The aim is to find, among 15 crystals that contain molybdenum, a crystal whose formation energy is -0.59 eV/atom, to within 0.09 eV/atom. Candidates are calculated one after the other using PBE in ABINIT 10.8.3.

Below is the mean atomic mass of each candidate, known beforehand.

| candidate | mean atomic mass (u) |
|---|---|
| TiTa2MoSi8 (Pmm2) | 60.87 |
| ZrHf6MoN4 (Imm2) | 109.51 |
| ZrMo2N3 (P6_3/mmc) | 54.19 |
| Ta2MoN3 (P-62m) | 83.31 |
| CrMoB4 (P6/mmm) | 31.86 |
| W2MoSi6 (C222) | 70.24 |
| TiMo3 (Cmmm) | 83.93 |
| Li2HfMoO6 (R3) | 38.43 |
| RuMo (CsCl type) | 98.51 |
| RuMo (R-3m) | 98.51 |
| HfTiMo2 (P2/m) | 104.56 |
| TaMo (CsCl type) | 138.45 |
| NbWMo2 (P2/m) | 117.16 |
| WMo3N4 (P-3m1) | 65.96 |
| W2MoO9 (Cmmm) | 50.64 |

As a guide, earlier results show that crystals that contain molybdenum with a higher mean atomic mass mostly have a higher formation energy.

Starting with TaMo, the calculation gives -0.19 eV/atom.

To bring the value down, a crystal with a lower mean atomic mass is needed. NbWMo2, with a mean atomic mass of 117.16 u, gives -0.07 eV/atom.

The result for NbWMo2 moved away from the target, against the rule of thumb, so the mean atomic mass is not all that counts. The search goes on. To bring the value down, a crystal with a lower mean atomic mass is needed. RuMo (CsCl type), with a mean atomic mass of 98.51 u, gives 0.34 eV/atom.

This does not follow the rule of thumb: RuMo (CsCl type) moves away from the target. Other factors besides the mean atomic mass play a part, so more candidates are tried. Since the result is above the target, a crystal with a lower mean atomic mass comes next. TiTa2MoSi8, at 60.87 u, gives -0.30 eV/atom.

From a straight line through the last two points, the target corresponds to a mean atomic mass of roughly 43.81 u. Among the remaining crystals, Li2HfMoO6 with 38.43 u comes closest. It gives -2.46 eV/atom.

Drawing a straight line through the two latest results, the target should lie near a mean atomic mass of 57.86 u. The closest remaining candidate is ZrMo2N3 (54.19 u), which yields -0.64 eV/atom.

That matches -0.59 eV/atom within the tolerance, so this crystal is the one sought, found after six runs.